Density of ScNi (CsCl type) as a function of share of Ni replaced by Pt

The task for ScNi (CsCl type) is to find the share of Ni replaced by Pt that brings its density to 11.458 g/cm³, within 0.300 g/cm³, using PET-OMAD-S calculations in UPET. Available settings for the runs: 0, 33.3, 66.7 and 100 %, and no others.

At 33.3 %, the first calculation returns 7.747 g/cm³. This falls short of the target, but a single result does not fix the direction, so the second calculation is placed at 100 %. It comes out at 11.520 g/cm³.

That is within tolerance, so the search stops here. An exact 11.458 g/cm³ would lie at roughly 98.9 %, by interpolation between the runs.